Which of 13 crystals of space group P-3m1 reaches a mean nearest-neighbour distance of 2.552 Å within 0.020 Å? We answer this by calculating each candidate in turn with SevenNet-0 in SevenNet. The known mean atomic mass of all candidates appears in the table below.

\begin{tabular}{lr}
\hline
candidate & mean atomic mass (u) \\
\hline
TiNb2O6 & 37 \\
ZnSn2Te3 & 114 \\
Rb2LiFeF6 & 35 \\
MnPtSe2 & 102 \\
Nb2VCN2 & 46 \\
Co2NiSi6 & 38 \\
K2LiFeF6 & 25 \\
CaV2As2 & 58 \\
ZrHf2CN2 & 81 \\
YbYAl2O6 & 41 \\
Na2MnCoO4 & 28 \\
Cs2LiFeF6 & 44 \\
TiTa2C3 & 74 \\
\hline
\end{tabular}

Earlier results for crystals of space group P-3m1 show that those with a higher mean atomic mass mostly have a larger mean nearest-neighbour distance. This guides the choice of candidates.

The first candidate is Co2NiSi6, and its mean nearest-neighbour distance comes out as 2.308 Å.

The result falls short of the target. We therefore pick CaV2As2, whose mean atomic mass is higher at 58 u, and obtain 2.553 Å.

This crystal is the one the search looks for, so it ends here.